Which of these 13 crystals that contain oxygen reaches a bulk modulus of 188.32 GPa within 8.00 GPa? Running them in turn with MACE-MPA-0 in MACE. The table lists the volume per atom for each candidate. These values come from earlier calculations.

```
candidate            volume per atom (Å³)
HfSiO4 (I4_1/amd)                    11.0
BaSrHfSnO6 (P4/nmm)                  14.4
Ba4SiGe3O12 (P1)                     17.5
Cs6I4O (R-3c)                        51.5
Ge2Sn3O10 (Cmmm)                     11.4
IrO2 (rutile)                        11.1
ReW2O9 (P-3m1)                       14.1
MgCd4O5 (R-3m)                       12.8
Sc2ZrPbO6 (Pmn2_1)                   12.9
TaPbAsO6 (P312)                      14.3
MgZnCd2S3O (Pm)                      22.0
GaSnBO4 (Pnma)                       12.7
TiGe3As4O2 (P1)                      23.5
```

We pick using a trend seen before in crystals that contain oxygen. Those with a larger volume per atom mostly have a lower bulk modulus. The trend is not assumed beyond crystals that contain oxygen.

MgCd4O5 first. Result: 126.47 GPa. Too low a result points to a smaller volume per atom, and HfSiO4, at 11.0 Å³, is calculated next, yielding 218.63 GPa. Over target, so larger volume per atom next. Candidate GaSnBO4, volume per atom 12.7 Å³. Result: 70.55 GPa. This is below the target, so a crystal with a smaller volume per atom is next: IrO2, with 11.1 Å³. It gives 256.05 GPa. Too high. Next comes Ge2Sn3O10, whose volume per atom is larger at 11.4 Å³. Its result is 186.35 GPa. This is the crystal we were looking for. The search ends.